We want to know at what thickness of a film with (0001) faces the work function of Au (hcp) comes to 5.213 eV, give or take 0.006 eV. To find out, we run r2SCAN in GPAW. The crystal structures had been relaxed with PBE before these calculations. You can pick from 7.3, 12.2, 17.1 and 21.9 Å, and no other settings are possible for the runs.

At 21.9 Å, our first calculation gives 5.183 eV.

The first run, at the outermost setting, gave a value that is too low. With that, the search can only move in one direction. Next comes 17.1 Å, with a result of 5.215 eV.

That falls within the tolerance, so the search is finished.